## Finding a target band gap among crystals that contain selenium

We search 12 crystals that contain selenium for one whose band gap equals 2.4 eV within 0.1 eV. Each candidate in turn gets a calculation with r2SCAN in the unnamed plane-wave code. Earlier calculations provide the following values of the formation energy for the candidates.

| candidate | structure | formation energy (eV/atom) |
|---|---|---|
| GeSnTeSe | P4/mmm | -0.1092 |
| BaSe3 | C2/m | -1.1477 |
| Cd5Se4S | Imm2 | -0.7730 |
| Mg5TeSe3S | Imm2 | -1.4046 |
| ZrSe2 | P2_1/c | -1.4730 |
| Zn2Cd2SeS3 | R3m | -0.8507 |
| Ge3SnSe4 | Pm-3m | -0.1707 |
| Ba3SeS2 | P-3m1 | -2.4250 |
| Cd6TeSeS4 | P3m1 | -0.7439 |
| AlAgSiTe2Se2 | C2 | -0.4562 |
| LuCuSeS | I4_1md | -1.3272 |
| FeRuSe4 | P2/m | -0.3952 |

Earlier results for crystals that contain selenium guide the search. In these crystals, the band gap is mostly smaller when the formation energy is higher.

1. A first calculation for LuCuSeS yields 1.3 eV.
2. This is too low, so the next candidate has a lower formation energy: ZrSe2, with -1.4730 eV/atom. It gives 0.6 eV.
3. The value for ZrSe2 moves the wrong way. Clearly the formation energy is not all that counts. A lower formation energy should raise the value, so we try Ba3SeS2 (-2.4250 eV/atom) and find 2.5 eV.

This crystal is therefore the one the search looks for.